# Target change in volume per atom of SiC (wurtzite) reached through the pressure

The aim is a change in volume per atom of -8.17 % for SiC (wurtzite), within 0.30 %. The pressure required is searched for with PET-MAD-S 1.6 in UPET. No settings other than 5, 10, 15 and 20 GPa were considered in the runs.

A first run at 10 GPa gives -4.38 %. The value is too high. Since one run does not show which way to go, a second run is made at 15 GPa, giving -6.26 %.

The target is estimated at about 20.1 GPa by a straight line through the last two points. A run at 20 GPa, the nearest available setting, gives -7.97 %. The target of -8.17 % is met within the tolerance, and the search is stopped.